The task is to find, among 11 films with (0001) faces, one whose ionisation energy is 2.3 eV, within 0.2 eV. I calculate candidates one by one with PBEsol in VASP.

Earlier calculations give the band gap for each candidate, listed below.

| candidate | crystal structure | film | band gap (eV) |
|---|---|---|---|
| AlGaO3(0001) | R-3 | 17.7 Å | 3.78 |
| Si(0001) | P6_3/mmc | 15.8 Å, H-capped | 0.51 |
| K3Sb(0001) | P6_3/mmc | 21.4 Å | 0.47 |
| Al3InO6(0001) | – | 9 Å, In at the surface | 2.00 |
| Ba9Al2GaN9(0001) | – | 8 Å, Al at the surface | 0.63 |
| Gd2O3(0001) | P-3m1 | 5.8 Å | 2.94 |
| Mg2Pt3O8(0001) | R-3m | 14.5 Å | 1.29 |
| Bi2O3(0001) | R-3c | 9.2 Å | 2.00 |
| Ga2Se3(0001) | P6_122 | 12.8 Å | 1.02 |
| Ga2O3(0001) | R-3c | 11.2 Å | 2.81 |
| Gd2SeO2(0001) | – | 12 Å, Se at the surface | 0.75 |

Among films with (0001) faces, a larger band gap mostly goes with a higher ionisation energy, according to earlier results. That guides which candidate I try.

I start with Ga2Se3(0001), which gives 5.8 eV. Too high, so I move to a smaller band gap. Si(0001) has 0.51 eV and comes out at 4.5 eV. That is too high, so I take a crystal with a smaller band gap next: K3Sb(0001), whose band gap is 0.47 eV. It gives 2.4 eV. That is within the tolerance, so this is the crystal the search was for.